The question here is which of 14 crystals of space group Cm has a minimum direct gap of 1.6 eV, within 0.1 eV. I calculated the minimum direct gap for one candidate at a time with PBEsol in VASP. The structures used here had previously been relaxed with PBE.

For all candidates the mean atomic mass is known beforehand, as shown here.

| candidate | mean atomic mass (u) |
|---|---|
| Si3Ge2 | 45.9 |
| Sc3AlGa2N6 | 32.1 |
| ZrTi5N4O6 | 30.2 |
| Ge2TeS | 76.2 |
| Sc2Ge2Te5 | 97.0 |
| HfCdO3 | 67.8 |
| HfSiGeN4 | 47.9 |
| Li4SiGeS6 | 26.7 |
| HfSiGeSnO8 | 43.8 |
| Mg2ZnCdSe4 | 67.8 |
| Al3Ga3Sb2As4 | 69.4 |
| GaAlAs2 | 61.6 |
| Mg2ZnCdTe4 | 92.1 |
| Al2GaIn2As5 | 72.8 |

In earlier results for crystals of space group Cm, those with a higher mean atomic mass mostly had a smaller minimum direct gap. I relied on this when choosing the next candidate.

A first calculation for Mg2ZnCdTe4 gave 1.2 eV. As the result was below the target, the next candidate needed a lower mean atomic mass. Ge2TeS, with 76.2 u, gave 0.6 eV. Against expectation, Ge2TeS moved the value away from the target, and the mean atomic mass is therefore not the whole story. As the result was below the target, the next candidate needed a lower mean atomic mass. HfSiGeN4, with 47.9 u, gave 1.5 eV. That places the crystal within the tolerance, and the search among the candidates ended there.